Which of 12 crystals that contain iridium reaches a maximum zone-centre phonon frequency without LO shift of 723 cm⁻¹, within 20 cm⁻¹? We answer this with PBE in the unnamed code, calculating one candidate at a time. The table below shows the volume per atom of each candidate, as found in earlier calculations.

| candidate | structure | volume per atom (Å³) |
|---|---|---|
| IrO2 | rutile | 10.9 |
| Mn3Ir | P6_3/mmc | 11.7 |
| Ti3Ir | Pm-3n | 15.8 |
| NbIr3 | Cu3Au type | 15.1 |
| Al4CuIr | R-3m | 16.7 |
| V3Ir | Pm-3n | 13.7 |
| TiAlIr2 | P4/mmm | 14.5 |
| NiPd2IrGe2 | P2_1/m | 14.9 |
| AuIrMo6 | Pm-3 | 15.8 |
| NiIrSi2 | Pmc2_1 | 13.4 |
| IrSi | Pnma | 14.4 |
| IrWO4 | P2_1/c | 11.3 |

Earlier results for crystals that contain iridium show that those with a larger volume per atom mostly have a lower maximum zone-centre phonon frequency without LO shift. This guides the choice among the candidates.

First, we calculate V3Ir and obtain 325 cm⁻¹. That is too low, so the next candidate has a smaller volume per atom: IrO2, at 10.9 Å³. It gives 711 cm⁻¹. With 711 cm⁻¹, IrO2 meets the target of 723 cm⁻¹. The search takes two runs.